Adjusting the strain along [0001] under uniaxial stress to reach a required effective hole mass of AlN (wurtzite)

At which strain along [0001] under uniaxial stress does the effective hole mass of AlN (wurtzite) come to 0.757 mₑ, within 0.005 mₑ? This was determined from mBJ calculations in VASP. The crystal structures had been relaxed beforehand with PBEsol, a different method from the one used here. Only a fixed set of settings can be used for the runs, namely -1, 0, +1 and +2 %.

The first run, at 0 %, gives 0.768 mₑ.

This is too high, and from one run the direction to go is not known, so a second run is made at +1 %. It gives 0.792 mₑ.

The change was in the wrong direction, so the next run was made on the other side, at -1 %. This gives 0.756 mₑ.

The run at -1 % gives 0.756 mₑ, which is within the tolerance. The search is therefore complete after three runs.

If the runs are interpolated, exactly 0.757 mₑ corresponds to about -0.92 %.

A summary of all runs, in the order of execution, is given here.

```
strain (%)  hole mass (mₑ)
0                    0.768
1                    0.792
-1                   0.756
```